### Tuning the volume per atom of CdSnAs2 (I-42d) by share of As replaced by P

The aim is to find the share of As replaced by P at which the volume per atom of CdSnAs2 (I-42d) reaches 26.14 Å³, within 0.20 Å³. This is determined from PET-OMat-S calculations in UPET. The available settings are limited to 0, 25, 50, 75 and 100 %.

Starting at 75 %, the result is 27.01 Å³. Too high so far. To find out which way to go, a second run is made at 50 %, with the result 27.84 Å³. The last step went the wrong way, so the next run is at 100 %, on the other side. It gives 26.22 Å³. The result lies close enough to the target of 26.14 Å³, so no further run is needed.